## CaCO3 (Pnma): finding the right share of Ca replaced by Cd for a target formation energy

So for CaCO3 (Pnma), we're looking for the share of Ca replaced by Cd where the formation energy comes out at -1.33 eV/atom, within 0.05 eV/atom. The runs are PBE, done in VASP 6.6.1. We can't pick any setting we like. We can run at 0, 25, 50, 75 and 100 %, and only there.

At 0 %, the result is -2.29 eV/atom. That's our starting point. Too low at the extreme setting. So we can drop that end and look only the other way. 50 % is next. The result is -1.83 eV/atom.

Still short of the target. We go further, to 75 %. There it's -1.59 eV/atom. Good direction. Not enough, though. We push on to 100 % and get -1.35 eV/atom. That is close enough to -1.33 eV/atom. The search is done after four runs.